**Searching crystals of three elements for a target band gap**

We ask which of 12 crystals of three elements has a band gap of 2.930 eV, within 0.200 eV. We compute the band gap for one candidate at a time with GLLB-SC in GPAW. The geometries come from an earlier relaxation with PBEsol. We list the candidates together with their known mean atomic masses.

<table>
<tr><th>candidate</th><th>mean atomic mass (u)</th></tr>
<tr><td>Ge5SnSe6 (Pm)</td><td>79.6</td></tr>
<tr><td>KYSe2 (R-3m)</td><td>71.5</td></tr>
<tr><td>PtGeF6 (R-3m)</td><td>47.7</td></tr>
<tr><td>AlAgSe2 (I-42d)</td><td>73.2</td></tr>
<tr><td>AlInO3 (R3)</td><td>38.0</td></tr>
<tr><td>CaCN2 (R-3m)</td><td>20.0</td></tr>
<tr><td>SnSiO4 (P2_1)</td><td>35.1</td></tr>
<tr><td>Al2Si2O7 (C2/c)</td><td>20.2</td></tr>
<tr><td>AlGa2As3 (I-4m2)</td><td>65.2</td></tr>
<tr><td>PbCO3 (Pnma)</td><td>53.4</td></tr>
<tr><td>ZnCd6S7 (Cm)</td><td>68.9</td></tr>
<tr><td>SiGe3O8 (Immm)</td><td>31.2</td></tr>
</table>

Earlier results for crystals of three elements show that a higher mean atomic mass mostly goes with a smaller band gap. This trend guides the choice of candidates.

AlInO3 is calculated first. The result is 4.724 eV. The value lies above the target, so we move to a higher mean atomic mass. PtGeF6 has 47.7 u and gives 2.871 eV. This crystal is therefore the one sought, and the search ends.